Finding the biaxial strain in the (001) plane that gives AgAu5 (P2/m) the wanted volume per atom

So, for AgAu5 (P2/m), we're looking for the biaxial strain in the (001) plane where the volume per atom comes out at 18.09 Å³, within 0.02 Å³. Each run is a PBE calculation in VASP. Before guessing, remember that the setting can only be -1.2, 0, +1.2 and +2.4 %, because those are the runs we are able to do.

Our first run is at 0 %, and it returns 17.91 Å³. With the value too low, and given that stretching a crystal usually gives it more volume, the next setting to try is +1.2 %. It gives 18.09 Å³. That is within the tolerance, so we stop.